Using PBE in SIESTA 5.4.2, I calculate the minimum direct gap of 12 crystals of space group R3 that contain oxygen one at a time until one gives 1.71 eV within 0.09 eV. The calculations start from structures previously relaxed with PBEsol. The table gives the known mean atomic mass of each candidate.

| candidate | mean atomic mass (u) |
|---|---|
| AlGaO3 | 28.9 |
| ZnCdSn2O6 | 51.1 |
| MgZn2O3 | 33.8 |
| TaNbAg2O6 | 58.6 |
| Li2Ta3NbAg2O12 | 52.9 |
| AlIn3O6 | 46.7 |
| InNi2SbO6 | 45.0 |
| Mg2TiSiO6 | 22.1 |
| NaTaNbAgO6 | 50.1 |
| Al3Ga3WO12 | 35.0 |
| ZnCdGe2O6 | 41.9 |
| ZnCdSi2O6 | 33.0 |

Earlier results for crystals of space group R3 that contain oxygen show that those with a higher mean atomic mass mostly have a smaller minimum direct gap. I used this to choose among the candidates.

I start with NaTaNbAgO6, whose minimum direct gap comes out at 2.82 eV. Too high, so next comes TaNbAg2O6 with a higher mean atomic mass of 58.6 u, giving 1.75 eV. This crystal meets the target of 1.71 eV, which ends the search.